The question is which of 9 crystals of space group R3 has a formation energy of -2.0010 eV/atom, within 0.0700 eV/atom. The formation energy is calculated with PBEsol in Quantum ESPRESSO 7.5, one candidate at a time. For each candidate the volume per atom is already known from earlier calculations, and these values are collected in the following table.

```
candidate   volume per atom (Å³)
LiHf2BiO6                  12.76
LiZr2BiO6                  13.04
Sc3GaO6                    11.05
ZnCuSn2O6                  11.35
YAl2GaO6                   10.02
Sc2AlGaO6                  10.33
Hf3Sn3N8                   15.18
ScFeBiSbO6                 13.01
Li2NbSbO6                  11.25
```

For crystals of space group R3, earlier calculations indicate that where the volume per atom is larger, the formation energy is mostly higher as well. This trend steers the search.

The search opens with Sc2AlGaO6, for which the result is -3.0393 eV/atom. That is too low, so a crystal with a larger volume per atom is chosen next: LiHf2BiO6, whose volume per atom is 12.76 Å³. It gives -2.7334 eV/atom. Since the result lies below the target, the next candidate should have a larger volume per atom. The crystal LiZr2BiO6, with 13.04 Å³, gives -2.6575 eV/atom. The value is too low, which points to a larger volume per atom. The next choice, Hf3Sn3N8 at 15.18 Å³, yields -0.6646 eV/atom. After four runs, the closest result remains that of LiZr2BiO6, at -2.6575 eV/atom. The search rule and the values obtained so far indicate that the wanted crystal has a volume per atom between 13.04 Å³ and 15.18 Å³, and as no untried candidate lies in that range, the search ends without a match.